### Search over share of P replaced by Sb for a target lattice parameter c of Ga5AsP4 (Cm)

For Ga5AsP4 (Cm), the share of P replaced by Sb is sought at which the lattice parameter c equals 16.20 Å to within 0.08 Å. The runs were made in UPET with PET-MAD-S 1.6. Only the settings 0, 12.5, 50, 87.5 and 100 % are available for the runs.

A first run was made at 0 %, giving 16.02 Å. The first run used an extreme setting and gave too low a value. The search can therefore proceed in one direction only, and 12.5 % is selected next. The result is 16.24 Å.

This agrees with the target of 16.20 Å within the tolerance. The search is therefore completed, after two runs. By interpolation between the runs, a value of exactly 16.20 Å is expected at about 10.2 %.